### Screening crystals that contain zinc for a crystal with a given formation energy

Among 12 crystals that contain zinc, we look for a formation energy of −0.3257 eV/atom, within 0.0700 eV/atom, by computing one candidate at a time with MACE-MPA-0 in MACE 0.3.16. For each candidate, the mean nearest-neighbour distance is known from earlier calculations, as the following table shows.

| candidate | structure | mean nearest-neighbour distance (Å) |
|---|---|---|
| LaZn5 | P6/mmm | 2.729 |
| ZnCd3O4 | Pmmm | 2.281 |
| Mg2Zn2TeSe2S | P-42_1m | 2.490 |
| Zn3Ag | P-6m2 | 2.723 |
| ZrZnSeO2 | P4/mmm | 2.336 |
| MgZn2SnO4 | Cm | 2.026 |
| Zn2CuAuSi2 | F222 | 2.517 |
| Mn2ZnIn8Cu | P422 | 2.805 |
| ZnCuO2 | Pmmn | 2.127 |
| CaZn2SbAs | P3m1 | 2.717 |
| CaZn3O4 | Amm2 | 2.029 |
| SrZnOsO4 | I4mm | 2.019 |

In earlier results for crystals that contain zinc, crystals with a larger mean nearest-neighbour distance mostly show a higher formation energy. The search relies on this trend.

1. The first candidate is ZnCd3O4, whose formation energy comes out at −1.1846 eV/atom.
2. The result lies below the target, which points to CaZn2SbAs with its larger mean nearest-neighbour distance of 2.717 Å. It yields −0.5397 eV/atom.
3. Since the result is too low, the next candidate has a larger mean nearest-neighbour distance. Mn2ZnIn8Cu (2.805 Å) gives 0.0426 eV/atom.
4. A straight line through the last two results puts the target at a mean nearest-neighbour distance of about 2.749 Å. Of the remaining candidates, LaZn5 comes closest (2.729 Å) and gives −0.3125 eV/atom.

This crystal fulfils the criterion, which concludes the search.